At which biaxial strain in the (010) plane does the density of CoNiPt2Si4 (Pm) reach 9.87 g/cm³, within 0.01 g/cm³? Runs with r2SCAN in VASP answer this. Runs are restricted to -3, -2, -1 and 0 %, and the search is confined to these settings.

First, −1 %: the run gives 9.70 g/cm³.
It is known that stretching a crystal usually lowers its density. Because the current value is too low, the next run used −2 % and obtained 9.78 g/cm³.
The last two runs, joined by a straight line, point to about −3.1 %. At −3 %, the nearest available setting, the result is 9.87 g/cm³.
That result is within the tolerance, and the search stops after three runs.